I search 16 crystals of space group R-3m for a heat capacity at 300 K of 24.24 J/(K·mol of atoms) ± 0.40 J/(K·mol of atoms), calculating one candidate after another with PBEsol in Quantum ESPRESSO. For each candidate, the mean nearest-neighbour distance is already known from earlier calculations:

| candidate | mean nearest-neighbour distance (Å) |
|---|---|
| TiV2B6 | 1.9175 |
| SnPbTe2 | 3.1617 |
| Ti2TaB6 | 1.9594 |
| RbYTe2 | 3.2026 |
| InAlN2 | 2.1390 |
| KScO2 | 2.2755 |
| Ba2CuClO2 | 2.2943 |
| NaCoO2 | 2.0244 |
| Zr2AlB6 | 2.0031 |
| TiTa2B6 | 1.9699 |
| LiHF2 | 1.3619 |
| MgHgO2 | 2.0082 |
| BaHgO2 | 2.1403 |
| TiNb2B6 | 1.9720 |
| MgZnO2 | 2.1112 |
| Ba2NCl | 2.8975 |

I rely on a trend from earlier results for crystals of space group R-3m: those whose mean nearest-neighbour distance is larger mostly have a heat capacity at 300 K that is higher.

Starting with MgZnO2, I obtain 20.48 J/(K·mol of atoms). That is too low, so I turn to a crystal with a larger mean nearest-neighbour distance: Ba2NCl, at 2.8975 Å. It gives 24.38 J/(K·mol of atoms). This is the crystal I was looking for, so the search ends here.